Tuning the mean nearest-neighbour distance of GeBi2Sb2Te7 (P3m1) by varying the biaxial strain in the (0001) plane

Using CP2K 2026.2 with optB88-vdW, we search for the biaxial strain in the (0001) plane at which the mean nearest-neighbour distance of GeBi2Sb2Te7 (P3m1) equals 3.0807 Å within 0.0020 Å. Calculations can only be run at the following settings: -2.4, -1.6, -0.8 and 0 %.

We start at −2.4 %, which gives 3.0759 Å.

The current value is too low, and stretching a crystal usually moves its atoms apart. This points towards −1.6 %, where the result is 3.0845 Å. Between −2.4 % and −1.6 % the result passes through 3.0807 Å, but neither setting gives a value within the tolerance. The nearer one is −1.6 %, with 3.0845 Å. On a straight line between the two results, the target would sit at approximately −1.95 %.